Goal: find, among 11 titanium-doped crystals, a crystal whose change in volume per atom is 0.36 % within 0.03 %. Calculations use EAM in LAMMPS 22 Jul 2025, one candidate at a time.

The table below collects the distance to the site's neighbours of each candidate, known from previous calculations.

<table>
<tr><th>candidate</th><th>crystal structure</th><th>defect</th><th>mean distance to neighbours (Å)</th></tr>
<tr><td>Ta2W2Mo</td><td>R3m</td><td>Ti-doped, cell of 35 atoms</td><td>2.7938</td></tr>
<tr><td>WMo2</td><td>I4/mmm</td><td>Ti-doped, cell of 27 atoms</td><td>2.7451</td></tr>
<tr><td>Ta3WMo3</td><td>R3m</td><td>Ti-doped, −2.25% biaxial strain in the (0001) plane, cell of 28 atoms</td><td>2.9435</td></tr>
<tr><td>W</td><td>bcc</td><td>Ti-doped, cell of 32 atoms</td><td>2.7481</td></tr>
<tr><td>TaNi3</td><td>Pmmn</td><td>Ti-doped, cell of 32 atoms</td><td>2.5919</td></tr>
<tr><td>W4Mo</td><td>R-3m</td><td>Ti-doped, cell of 35 atoms</td><td>2.7467</td></tr>
<tr><td>Fe</td><td>bcc</td><td>Ti-doped, cell of 32 atoms</td><td>2.5401</td></tr>
<tr><td>Ta</td><td>bcc</td><td>Ti-doped, cell of 32 atoms</td><td>2.8709</td></tr>
<tr><td>TaCo3Ni3Mo</td><td>Amm2</td><td>Ti-doped, cell of 32 atoms</td><td>2.6146</td></tr>
<tr><td>Al5Ag</td><td>P2/m</td><td>Ti-doped, cell of 36 atoms</td><td>2.8755</td></tr>
<tr><td>ZrNi5</td><td>F-43m</td><td>Ti-doped, cell of 24 atoms</td><td>2.7687</td></tr>
</table>

Previous data on titanium-doped crystals link a larger distance to the site's neighbours to a smaller change in volume per atom in most cases, and that steers which candidate comes next.

First candidate: Ti-doped W4Mo, with a change in volume per atom of 0.28 %.

Below target, so the next pick is Ti-doped TaCo3Ni3Mo, whose distance to the site's neighbours, 2.6146 Å, is smaller. Result: 1.74 %.

The linear estimate from the last two results is a distance to the site's neighbours of about 2.7395 Å. Of the crystals left, Ti-doped WMo2, at 2.7451 Å, is nearest, and it gives 0.34 %.

That matches the target within tolerance, and the search ends with this crystal.